## Locating a chosen Young's modulus among crystals that contain hafnium

The search concerns 11 crystals that contain hafnium, and the goal is a Young's modulus of 234.9 GPa, within 10.0 GPa. With MACE-MPA-0 in MACE 0.3.16, the candidates are calculated one at a time. Earlier calculations give the volume per atom of each candidate, as listed in the following table.

```
candidate           volume per atom (Å³)
Sr2HfFeO6 (Fm-3m)                   13.1
Ba2HfPbO6 (Fm-3m)                   15.6
BaSrHfGeO6 (F-43m)                  13.1
HfVO4 (Pmc2_1)                      18.9
HfTaSi4 (C2/m)                      15.4
HfMoGe (I4mm)                       17.5
HfMo5N6 (P-31m)                     10.3
Ba3Zr2HfO9 (Cmmm)                   15.2
HfAl2CdO6 (P-3m1)                   11.4
HfTiNb2C4 (C2/m)                    11.4
HfSi2GeO8 (Pmmm)                     9.6
```

For crystals that contain hafnium, earlier results link a larger volume per atom to a lower Young's modulus in most cases. The choice of the next candidate follows this rule. The first candidate is HfMoGe, whose Young's modulus comes out at 183.3 GPa. This is too low, so a crystal with a smaller volume per atom comes next: Ba2HfPbO6, with 15.6 Å³. It gives 185.2 GPa. Since the value falls short of the target, the search moves to HfTaSi4, whose volume per atom of 15.4 Å³ is smaller. Its result is 262.2 GPa. In this case the search yields no crystal that meets the requirement. According to the calculations and the rule that directed the choice of candidates, the volume per atom sought lies between 15.4 Å³ and 15.6 Å³. None of the untried crystals has a value there. The closest of the results, 262.2 GPa, was obtained for HfTaSi4 in the course of three runs.